The goal is the strain along [0001] under uniaxial stress that brings the volume per atom of Zn8SeS7 (P3m1) to 19.098 Å³, with a tolerance of 0.010 Å³. The runs use LDA in Quantum ESPRESSO. Our setup supports runs at 0, +1, +2 and +3 % only.

The first run, at 0 %, gives 18.905 Å³. The value so far is too low. Since stretching a crystal usually gives it more volume, the search moves to +1 %, which gives 19.003 Å³. A straight line through the two latest results meets the target near +2.0 %, so the next run uses +2 % and returns 19.091 Å³. With 19.091 Å³ at +2 %, the result falls within tolerance, and the search stops after three runs.